# Search over biaxial strain in the (001) plane for a target volume per atom of SrTiO3 (I4/mcm)

The question addressed is at which biaxial strain in the (001) plane the volume per atom of SrTiO3 (I4/mcm) reaches 11.73 Å³, within 0.02 Å³. This is answered by AM05+U calculations in VASP. For this question, results can be obtained at -3, -2, -1 and 0 % only.

A first run was made at −3 %, giving 11.58 Å³.
Because stretching a crystal usually gives it more volume, a value that is too low indicates on which side the next setting should lie. The run is therefore made with −2 %. It gives 11.72 Å³.
This agrees with the target of 11.73 Å³ within the tolerance. The search is therefore completed, after two runs.